**Search among films that contain iron for a given net spin moment per atom**

Sought among 14 films that contain iron: a net spin moment per atom of 2.346 μB, within 0.070 μB. Candidates are calculated one at a time with PBE in Quantum ESPRESSO 7.5.

The density of states near the Fermi level of the candidates, from earlier calculations:

| candidate | crystal structure | film | DOS within 0.2 eV of the Fermi level (states/eV per atom) |
|---|---|---|---|
| Ti2Fe3Co5(010) | – | 10 Å, Ti at the surface | 1.0 |
| CrFeBP(100) | Pmn2_1 | 6.8 Å | 0.7 |
| FeCo(11-20) | WC type | 3.7 Å | 1.1 |
| FeCo2(0001) | P-3m1 | 6.2 Å | 1.1 |
| FeCoB(010) | Ima2 | 7.6 Å | 0.8 |
| Fe2CoAu(110) | Pmmm | 8.7 Å | 1.0 |
| FePd(10-10) | R-3m | 5.5 Å | 0.9 |
| MnFeGe4(100) | – | 9 Å, Ge at the surface | 0.7 |
| FeCoNi(001) | P2/m | 12.2 Å | 0.9 |
| Zr2Fe3Rh5(110) | – | 11 Å, Zr at the surface | 1.0 |
| TiFeS2(10-10) | P-3m1 | 11.6 Å | 0.7 |
| NaFeO2(11-20) | R-3m | 4.6 Å | 0.4 |
| Fe4Co(0001) | R-3m | 8.2 Å | 0.9 |
| MnFeNiPd(100) | Ama2 | 4.3 Å | 1.0 |

For films that contain iron, earlier results link a higher density of states near the Fermi level mostly to a larger net spin moment per atom. The choice of candidates follows this.

For FeCoB(010), the first candidate, net spin moment per atom is 1.115 μB. Below the target, so a higher density of states near the Fermi level is tried next. FeCo(11-20), at 1.1 states/eV per atom, gives 2.378 μB. This crystal is the one looked for, and the search ends here.